Finding the strain along [010] under uniaxial stress that gives Ge2SiN4 (Pm) the wanted minimum direct gap

The aim here is to find the strain along [010] under uniaxial stress at which Ge2SiN4 (Pm) has a minimum direct gap of 4.747 eV, within 0.005 eV. The calculations use HSE06@PBE in GPAW. These calculations start from structures that were relaxed with LDA beforehand. The available runs cover -1, 0, +1 and +2 %, and nothing in between or beyond.

Starting at 0 %, we get 4.726 eV. This is too low. A single run can't tell us which way to move, so the next run is at +1 %, giving 4.696 eV. Drawing a straight line through the last two results puts the target near -0.7 %. The nearest setting we can use is -1 %, with a result of 4.748 eV. That is within the tolerance, so the search stops here.